Among 11 films that contain sulfur, the one with an ionisation energy of 5.71 eV, within 0.06 eV, was sought by calculating one candidate after another with PBEsol in Quantum ESPRESSO 7.5.

The table below lists the band gap of each candidate, as known from earlier calculations.

| candidate | crystal structure | film | band gap (eV) |
|---|---|---|---|
| Cd4HgSe4S(11-20) | R3m | 4.3 Å | 1.702 |
| ZrSO(001) | P2_13 | 11.4 Å | 1.921 |
| MgZn3HgS5(11-20) | R3m | 5.8 Å | 2.027 |
| Sn2TeS(010) | Cm | 8.5 Å | 0.664 |
| Zn4CdSe4S(100) | Imm2 | 6.0 Å | 1.884 |
| ZnHgS2(11-20) | P3m1 | 3.9 Å | 2.186 |
| PdPtS2(110) | Pmm2 | 9.0 Å | 0.183 |
| BiS2(001) | C2/m | 4.4 Å | 1.401 |
| Ag2S(100) | Cmcm | 7.0 Å | 0.753 |
| GaInS3(10-10) | R32 | 7.3 Å | 1.432 |
| Pb5Se4S(110) | I4/mmm | 12.1 Å | 0.849 |

The choice of candidates was guided by a trend seen earlier for films that contain sulfur: where the band gap is larger, the ionisation energy is mostly higher as well. Cd4HgSe4S(11-20) is taken first, and its ionisation energy comes to 5.64 eV. As the result falls short of the target, Zn4CdSe4S(100), with a larger band gap of 1.884 eV, is calculated next and gives 5.72 eV. That matches 5.71 eV within the tolerance, so this crystal is the one being looked for.